The question addressed was which of 12 crystals that contain yttrium attains an effective electron mass of 0.585 mₑ, within 0.050 mₑ. The effective electron mass was calculated successively for single candidates, using PBE with CP2K.

For each candidate, the band gap was determined in earlier calculations. These values are listed in the following table.

```
candidate     structure  band gap (eV)
YAlN2               R3m           1.79
Y2ScBiO6             R3           3.13
LuYH6O6             P-6           3.92
YGaIn2N4             Cm           0.41
LaYCu2O4           C2/m           2.62
LuYS3               R32           2.44
Na3YMgSe4         P-43m           2.02
YScAlBiO6            R3           2.49
YScInN3            P3m1           1.20
Cs2LaYZn2Te6       C2/m           1.47
YAlInN3            P2_1           1.96
YScGa2N4             Cm           1.26
```

The selection is guided by earlier results for crystals that contain yttrium, in which a larger band gap mostly went with a larger effective electron mass.

The search was started with Cs2LaYZn2Te6. Its effective electron mass was found to be 0.345 mₑ. The value falls short of the target. Accordingly, Na3YMgSe4, whose band gap is larger at 2.02 eV, was calculated next and yielded 0.475 mₑ. Drawing a straight line through the previous two results pointed to a band gap of about 2.49 eV. Among those left, YScAlBiO6 (2.49 eV) was closest. Its result was 1.360 mₑ. Since the last result was too high, a candidate with a smaller band gap was taken. For LuYS3 (2.44 eV), 0.913 mₑ was obtained. The search was stopped after four runs. As follows from the results collected and the rule applied, the wanted crystal should have a band gap between 2.02 eV and 2.44 eV. No candidate in this interval remains to be tried. Of the values obtained, 0.475 mₑ for Na3YMgSe4 came closest to 0.585 mₑ.